Target: maximum zone-centre phonon frequency without LO shift of MoTe2 (single layer) equal to 291.2 cm⁻¹, tolerance 0.5 cm⁻¹. Variable: biaxial strain in its plane. Method: r2SCAN. Program: GPAW. Runs are available only at the following settings: 0, +1.2, +2.4 and +3.6 %.

Starting at 0 %, the result is 292.4 cm⁻¹. First run: boundary setting, value too high. Consequently only one direction is open. The next run, with +1.2 %, returns 290.1 cm⁻¹. 0 % and +1.2 % are neighbouring settings, and the target of 291.2 cm⁻¹ lies between their results. Neither result is within the tolerance. The closer one is obtained with +1.2 %: 290.1 cm⁻¹. Linear interpolation between the two results reaches the target at about +0.6 %.